# Tuning Si3C (R3m) to a wanted lattice parameter a by varying the pressure

To find the pressure that brings the lattice parameter a of Si3C (R3m) to 2.959 Å (within 0.020 Å), I ran a series of PBEsol calculations with GPAW 26.7.0. The settings available are 0, 5, 10, 15 and 20 GPa. No other values can be run.

At 0 GPa the result is 3.298 Å. The value so far is too high. Since pressure usually shortens the lattice parameters, the next setting to try is 10 GPa, and that gives 3.183 Å. The direction was right, but the change was too small. Going further, to 15 GPa, gives 3.134 Å. We moved toward the target but didn't reach it, so I continued to 20 GPa, which gives 2.955 Å. The result is within the tolerance around the target, which ends the search after four runs. Between the runs, 2.959 Å itself would be hit at around 19.89 GPa.